Calculations with PET-OMAD-S in UPET serve to find the strain along [001] under uniaxial stress that brings the volume per atom of CdSnSe2 (P4/mmm) to 24.12 Å³, to within 0.04 Å³. Calculations are available only at -2.4, -1.2, 0, +1.2 and +2.4 %, so the answer must be chosen from these settings.

A first calculation at +2.4 % yields 24.50 Å³. The value so far is too high. Since stretching a crystal usually gives it more volume, the next run uses +1.2 %, which gives 24.31 Å³.

A linear estimate places the target at about 0.0 %. At 0 %, the nearest available setting, the result is 24.13 Å³. This agrees with the target of 24.12 Å³ within the tolerance, so the search ends after three runs.